Screening crystals that contain zinc by effective electron mass

Question: which of 10 crystals that contain zinc has an effective electron mass of 0.445 mₑ, within 0.010 mₑ? We calculate the effective electron mass one candidate at a time, using PBE+U in VASP.

The table below shows the minimum direct gap for each candidate. These values come from earlier calculations.

```
candidate,structure,minimum direct gap (eV)
ZnF2,rutile,4.63
Zn2TeS,R3m,0.46
Zn2SeS,P3m1,1.72
MgZnO2,P-6m2,2.49
ZnTe,zinc blende,1.32
HfZn2SiO6,R3,3.87
Zn2SiSnO6,R3,2.61
ZnGeN2,R-3m,1.09
Zn2TeSe,P3m1,0.65
ZnPbS2,P3m1,1.60
```

For crystals that contain zinc, earlier results link minimum direct gap and effective electron mass. A larger minimum direct gap usually means a larger effective electron mass. The choice follows that link.

1. Candidate 1 is Zn2TeSe. It gives 0.104 mₑ.
2. The value falls short. HfZn2SiO6 has a larger minimum direct gap, namely 3.87 eV. We calculate it and get 0.366 mₑ.
3. Since the value is too low, we look for a larger minimum direct gap. ZnF2 has 4.63 eV. It gives 0.440 mₑ.

This is the crystal the search was after. It took three runs to find it.